### Selection of a crystal by density from crystals of space group Cc that contain sulfur

The search concerns 13 crystals of space group Cc that contain sulfur, of which one with a density of 3.04 g/cm³ (within 0.10 g/cm³) is wanted. Each density is calculated separately with PET-MAD-S 1.6 in UPET. Values of the mean atomic mass are known for all candidates and are summarised below.

```
candidate  mean atomic mass (u)
AgHgAsS3                   79.9
GaAgSeS                    72.2
Li2GeS3                    30.4
Ga2SeS2                    56.5
Ga2S3                      47.1
GaInTeS2                   75.3
GeSeS                      61.2
Ga2TeSeS                   75.6
MgCd2TeS2                  73.5
Li2GeSeS2                  38.3
GaCuTeS                    73.2
Li2GeSe2S                  46.1
AlAuS3                     64.0
```

It is known from earlier results for crystals of space group Cc that contain sulfur that the density is mostly higher when the mean atomic mass is higher. The search is directed accordingly. A density of 3.41 g/cm³ is obtained for the first candidate, Li2GeSe2S. The value lies above the target. The next candidate, Li2GeSeS2, has a lower mean atomic mass (38.3 u) and yields 2.97 g/cm³. This crystal matches the target of 3.04 g/cm³, and the search is stopped.